## Adjusting the mean nearest-neighbour distance of YSc3AlInN6 (Pmm2) by strain along [100] under uniaxial stress

At which strain along [100] under uniaxial stress does YSc3AlInN6 (Pmm2) have a mean nearest-neighbour distance of 2.2401 Å, within 0.0010 Å? Calculations with MACE-MPA-0 in MACE provide the answer. It is worth keeping in mind that the runs are limited to a fixed set of settings, namely -1.6, -0.8, 0, +0.8 and +1.6 %.

At 0 %, the starting point, the result is 2.2319 Å.

Our current result is too low. We know from physics that stretching a crystal usually moves its atoms apart. This points to +0.8 % as the next setting, and the calculation gives 2.2395 Å. This is within the tolerance of the target, so the search ends here.